Target mean nearest-neighbour distance for Zr2TiGeO8 (Cm): a search over the biaxial strain in the (100) plane

I looked for the biaxial strain in the (100) plane at which the mean nearest-neighbour distance of Zr2TiGeO8 (Cm) reaches 1.902 Å, within 0.001 Å, by calculating it with rigid-ion Morse in LAMMPS. Only 0, +1, +2 and +3 % can be used as settings.

Starting at 0 %, I obtain 1.899 Å. I found the value to be too low. As stretching a crystal usually moves its atoms apart, the next setting to try was +2 %, and it gave 1.905 Å. A linear estimate from the last two points gives about +1.0 %, so I chose the nearest available setting, +1 %. This yields 1.902 Å. This is within the tolerance of the target, so I stopped the search here.